The task is to pick from 13 crystals that contain magnesium the one whose band gap is 4.02 eV, to within 0.20 eV. Each candidate in turn is calculated with r2SCAN, using the unnamed plane-wave code. Each candidate's mean nearest-neighbour distance, taken from earlier calculations:

```
candidate            mean nearest-neighbour distance (Å)
Mg3ZnO4 (R-3m)                                    2.1037
MgO (P4_2/mnm)                                    1.9511
MgTi (R-3m)                                       2.9189
MgZn3Te2Se2 (P3m1)                                2.5437
MgAu (P4/nmm)                                     2.7416
MgHfO3 (I4/mcm)                                   2.0985
MgCuO3 (R-3)                                      1.9336
MgAl2Cu (Cmcm)                                    2.5210
MgZnSiS4 (Imma)                                   2.3492
MgZn2Hg2Te5 (I-4m2)                               2.7317
MgHfAl2O6 (R3)                                    1.9041
MgGeSb2 (I-42d)                                   2.6961
MgPd (CsCl type)                                  2.7338
```

Among crystals that contain magnesium, those with a larger mean nearest-neighbour distance mostly have a smaller band gap, according to earlier results. The search follows this. The first calculation, for MgTi, gives a band gap of 0.00 eV. The result falls short of the target, so a smaller mean nearest-neighbour distance is needed. Mg3ZnO4 has 2.1037 Å and gives 4.12 eV. This crystal fits. No further candidate is needed.